Here we want to know what strain along [0001] under uniaxial stress brings the minimum direct gap of Ge3N4 (P6_3/m) to 1.790 eV, within a tolerance of 0.005 eV. Each step is a calculation with PBE using VASP 6.6.1. Before you choose, check which settings are available. The calculations exist only for -2, -1, 0, +1 and +2 %.

To begin, a run at 0 % yields 1.864 eV.
Since the result is too high and a single run cannot show the direction, we try +2 % next, which gives 1.788 eV.
That is within the tolerance, so +2 % is the answer, with 1.788 eV after two runs.
By interpolating between the runs, we estimate that exactly 1.790 eV is reached at about +1.95 %.